Tuning the band gap of NaAlO2 (R-3m) by biaxial strain in the (0001) plane

The target is a band gap of 5.113 eV for NaAlO2 (R-3m), with a tolerance of 0.040 eV. The setting varied is biaxial strain in the (0001) plane, and each point is calculated with PBE+D3 in SIESTA. No settings other than -2.4, -1.2, 0, +1.2 and +2.4 % can be run.

Starting from 0 % gives 5.003 eV. With the value too low and only one point so far, the next calculation is placed at +1.2 %, which yields 4.759 eV. The change was in the wrong direction. A run at -2.4 %, on the opposite side, yields 5.246 eV. By a linear estimate, the target lies at about -1.4 %. The next run uses -1.2 %, the nearest available, and gives 5.134 eV. With the result this close to 5.113 eV, within the tolerance, no further runs are needed. The search took four runs.

For reference, the full sequence of runs is tabulated below.

```
strain (%)  band gap (eV)
0                   5.003
1.2                 4.759
-2.4                5.246
-1.2                5.134
```